The search covers 13 crystals of space group P3m1. For each candidate, VASP 6.6.1 calculates the density with PBEsol. The target is 4.82 g/cm³, with a tolerance of 0.10 g/cm³.

For all candidates, the mean atomic mass is known in advance. It is listed in the following table.

```
candidate    mean atomic mass (u)
Al5In3As8                    67.4
Si5Sn7                       80.9
Cd4HgTe5                    128.8
MgGeO2                       32.2
MgZn7Se2S6                   52.0
Zn3HgTe2Se2                 101.2
Mn2SeS                       55.2
MgCd3Cu2O6                   48.7
AlIn3As3N                    76.3
Mg7CdO8                      25.7
AlBSbN                       43.4
TiTa3Co8                     88.5
Fe6Si3Ge2Sn                  56.9
```

Earlier results for crystals of space group P3m1 show that those with a higher mean atomic mass mostly have a higher density. This guides the choice of candidates.

The search starts with Cd4HgTe5. The result is 6.23 g/cm³. This result is too high. The next candidate therefore has a lower mean atomic mass. It is Zn3HgTe2Se2, with a mean atomic mass of 101.2 u. Its result is 6.29 g/cm³. The result for Zn3HgTe2Se2 moved away from the target, against the rule of thumb. So the mean atomic mass is not all that counts. The search continues. Since the value is too high, the next crystal needs a lower mean atomic mass. Si5Sn7 has a mean atomic mass of 80.9 u. Its calculated value is 4.81 g/cm³. This is the crystal the search was looking for. It was found after three runs.